### Screening of crystals of space group P3m1 for density

For 11 crystals of space group P3m1, the question is which one reaches a density of 6.39 g/cm³ within 0.20 g/cm³. One candidate after another is calculated with PET-OMAD-S, using UPET.

For all candidates, the mean atomic mass is known already, as listed here.

| candidate | mean atomic mass (u) |
|---|---|
| ScAl4GaN6 | 25.55 |
| ScAl2In3N6 | 43.95 |
| YGaBiN3 | 68.27 |
| VSiC2 | 25.76 |
| Ga2In4Sb5As | 106.87 |
| GaIn4As3N8 | 54.11 |
| AuPdSiSb | 113.31 |
| Ga5InN6 | 45.62 |
| InBPN | 42.65 |
| Cd4HgS5 | 81.05 |
| Ru2Mo2CN3 | 56.01 |

Previous results show a trend within crystals of space group P3m1: a higher mean atomic mass mostly goes with a higher density. The search uses this to choose.

Calculation begins with Ru2Mo2CN3, which gives 9.18 g/cm³. Since the result exceeds the target, the next candidate is ScAl4GaN6, with a lower mean atomic mass of 25.55 u. Its result is 3.78 g/cm³. From a straight line through the two latest points, a mean atomic mass of about 40.27 u is expected to meet the target. Next comes InBPN, whose mean atomic mass of 42.65 u is the closest available, with a result of 5.15 g/cm³. A linear estimate puts the target at a mean atomic mass of about 58.13 u. Of the remaining crystals, GaIn4As3N8 is nearest, at 54.11 u, and it yields 6.22 g/cm³. That crystal meets the target of 6.39 g/cm³, and the search stops here.